# Hf3Te2 (I4/mmm): control of the lattice parameter a by variation of the share of Hf replaced by Ti

Calculations with rVV10, performed in the unnamed code, are used to find the share of Hf replaced by Ti that brings the lattice parameter a of Hf3Te2 (I4/mmm) to 3.7216 Å within 0.0004 Å. Only the settings 0, 3.7, 6.67 and 16.67 % could be sampled in the runs.

Starting at 0 %, the calculation yields 3.7240 Å.

A value that was too high was obtained at the extreme setting used first, so that only one side of the range was left to be searched. The calculation with 6.67 % gave 3.7209 Å.

The target is bracketed by the runs at 0 % and 6.67 %. A calculation at 3.7 %, between the two, gives 3.7218 Å.

This result meets the target within the tolerance. The search was accordingly concluded, three runs having been made in all.

The setting that would give exactly 3.7216 Å is estimated by interpolation to be about 4.36 %.